The question here is at which shear strain between [1-100] and [11-20] the minimum direct gap of Si (P6_3/mmc) reaches 0.90 eV, within 0.01 eV. I answer it with calculations using RPBE in VASP. The setup allows runs at 0, +0.75, +1.5 and +2.25 %, with no settings in between or beyond these.

First run: at 0 %, the value is 1.02 eV. The starting point was the extreme setting, and the value it produced was too high. Because no setting lies further out, the remaining candidates are all on one side. Running +1.5 % gives 0.94 eV. From the last two runs, a linear estimate gives +2.25 %. The closest setting available is +2.25 %, and it gives 0.90 eV. This lies within the tolerance of the target, so the search ends here.